The Young's modulus of LiCl (rock salt) is to be brought to 52.7 GPa (tolerance 0.6 GPa) by varying the share of Cl replaced by Br. Each run uses PBE in GPAW 26.7.0. Runs can be set up at 0, 25, 50, 75 and 100 %. Intermediate settings are not possible.

First run at 100 %: 40.1 GPa. The starting setting was the end of the available range, and its value was too low. The search can move in one direction only. Next: 50 %, giving 45.0 GPa.

Same direction, further: run at 25 %, giving 48.3 GPa. Not yet far enough. Continuing in the same direction to 0 % gives 52.4 GPa. That meets the target 52.7 GPa within tolerance. Search stopped after four runs.